The aim is to find which of 9 films with (100) faces has an ionisation energy of 4.848 eV, within 0.200 eV. The ionisation energy is calculated with PBE in Quantum ESPRESSO 7.5, one candidate at a time. The table below lists the band gap of each candidate, taken from earlier calculations.

| candidate | crystal structure | film | band gap (eV) |
|---|---|---|---|
| GaTlTeSe(100) | P4/mbm | 8.5 Å | 0.81 |
| YSc4N5(100) | C2/m | 9.4 Å | 0.65 |
| SiSn(100) | Pmm2 | 6.4 Å, H-capped | 1.32 |
| GeO2(100) | rutile | 9.0 Å | 1.94 |
| Na2La2Sb2O(100) | Imm2 | 4.7 Å | 1.06 |
| Sr2HfTiO6(100) | I4/m | 5.7 Å | 3.52 |
| YAl3N4(100) | C2/m | 14.8 Å | 1.18 |
| TiSnO4(100) | I-4m2 | 3.9 Å | 2.78 |
| AlGaWO6(100) | P-42_1m | 4.6 Å | 2.50 |

Earlier results for films with (100) faces show that those with a larger band gap mostly have a higher ionisation energy. This guides the choice of candidates. The first candidate is YSc4N5(100), whose ionisation energy comes out as 3.769 eV. Since the result is below the target, a crystal with a larger band gap is chosen next. This is YAl3N4(100), whose band gap is 1.18 eV, and its result is 3.679 eV. Contrary to the rule of thumb, YAl3N4(100) gives a value further from the target. This shows that the band gap does not decide the outcome alone, and the search goes on. Because the last result is too low, the search moves to a crystal with a larger band gap, namely GeO2(100) (1.94 eV). The result is 8.375 eV. From the last two results, a linear estimate puts the target at a band gap of about 1.37 eV. The best match among the remaining candidates is SiSn(100), with 1.32 eV. It gives 4.717 eV. Since this result is within the tolerance of the target value, the search among the candidates is complete.